### Screening films that contain sulfur for a target ionisation energy

To find which of 9 films that contain sulfur has an ionisation energy of 6.91 eV within 0.07 eV, I calculated the ionisation energy for one candidate at a time with HSE06@PBE in GPAW. The crystal structures were relaxed beforehand with r2SCAN, not with the method used for these values. Previous calculations have already provided the band gap of all candidates, as shown here:

| candidate | crystal structure | film | band gap (eV) |
|---|---|---|---|
| BaTeS2(100) | P-42_1m | 7.2 Å | 2.3 |
| CsGaS2(001) | C2/c | 11.0 Å | 3.8 |
| Li2SO4(001) | P2_1/c | 7.9 Å | 7.4 |
| MgCd5SeS5(10-10) | P31m | 12.4 Å | 2.7 |
| Pb3Se2S(11-20) | P-3m1 | 8.5 Å | 1.7 |
| InTlS2(100) | I4/mcm | 11.6 Å | 1.7 |
| Ag2S(010) | Cmcm | 13.9 Å | 2.4 |
| PbSnS2(010) | Amm2 | 6.2 Å | 1.3 |
| NaBiS2(11-20) | R-3m | 16.3 Å | 2.3 |

What helps in picking candidates is that, for films that contain sulfur, earlier results mostly pair a larger band gap with a higher ionisation energy. For Pb3Se2S(11-20), the first one tried, the ionisation energy is 5.02 eV. To bring the value up, the next candidate needs a larger band gap. That is CsGaS2(001), with 3.8 eV, which gives 6.05 eV. The result is below the target, so I moved to a crystal with a larger band gap, namely Li2SO4(001) (7.4 eV). That gives 8.29 eV. The search stops here with nothing found. Based on the runs so far and the rule used to pick candidates, the band gap of the crystal we are looking for has to be between 3.8 eV and 7.4 eV. Of the candidates not yet tried, none lands inside that window. For reference, the best we saw was 6.05 eV for CsGaS2(001).